Crystals that contain aluminium selected by their formation energy

We ask which of 16 crystals that contain aluminium has a formation energy of -2.25 eV/atom, within 0.10 eV/atom. The formation energy is calculated with PBE+U in VASP, one candidate at a time. The following table gives the mean atomic mass, already available for all candidates.

```
candidate    structure  mean atomic mass (u)
Na2Cr2Al2O7         Cc                  24.3
Gd2Al6CuHg        P4mm                  74.1
Al2CoF9           Cmcm                  23.7
MnCr2Al3O9        P2_1                  25.6
Gd2Al2Re3B4       C2/c                  88.2
NaAlCoF6          P321                  24.8
GdAl3C3       P6_3/mmc                  39.2
EuCr4Al8        I4/mmm                  44.3
MnAlHg2O5         Ima2                  62.6
AlFe2O4            R3m                  29.0
MnAl2O4         spinel                  24.7
Gd2AlNi7P3       I-4m2                  65.0
Eu2Al2GaGe4       Cmce                  79.8
Gd2Al9Ir3         Cmcm                  81.0
Ba2EuAl3Ga2   P6_3/mmc                  80.9
Al6Co2B4O17         Cm                  20.5
```

Earlier results give a useful pointer here: among crystals that contain aluminium, those with a higher mean atomic mass tend, in most cases, to have a higher formation energy as well.

Starting with Na2Cr2Al2O7, we obtain a formation energy of -2.45 eV/atom. As the value is too low, the next candidate should have a higher mean atomic mass. For AlFe2O4, with 29.0 u, the calculation gives -2.23 eV/atom. That crystal meets the target within the tolerance, so the search concludes here, having taken two runs.